Al2RhOs (Heusler): finding the thickness of a film with (110) faces that gives the wanted mean nearest-neighbour distance

For Al2RhOs (Heusler), which thickness of a film with (110) faces gives a mean nearest-neighbour distance of 2.571 Å? A result within 0.001 Å counts. We find out with PET-OMat-S in UPET 0.3.1. Only a fixed set of settings can be run: 4.2, 8.4, 12.7 and 16.9 Å.

Our first setting is 12.7 Å. It gives 2.580 Å. This is above the target. One point alone shows no direction, so we add a run at 16.9 Å. It gives 2.586 Å. That step went the wrong way. So the next run is at 8.4 Å, on the other side. It gives 2.571 Å. Good, that is within the tolerance. No more runs are needed.